Goal: the biaxial strain in the (0001) plane at which CuRhO2 (R-3m) has a volume per atom of 11.98 Å³, within 0.03 Å³. Calculations with PBEsol in SIESTA 5.4.2. Runs are possible only at -1.5, 0, +1.5 and +3 %.

At 0 % the result is 11.57 Å³.

Value too low. Because stretching a crystal usually gives it more volume, the search moves to +1.5 %. Result: 11.78 Å³.

A straight line through the last two results points to about +2.9 %. +3 % is the nearest setting and gives 11.99 Å³.

Done: +3 % gives 11.99 Å³, close enough to 11.98 Å³, in three runs.

Each run made so far appears below, in the order it was made.

\begin{tabular}{lr}
\hline
strain (\%) & volume per atom (Å³) \\
\hline
0 & 11.57 \\
1.5 & 11.78 \\
3 & 11.99 \\
\hline
\end{tabular}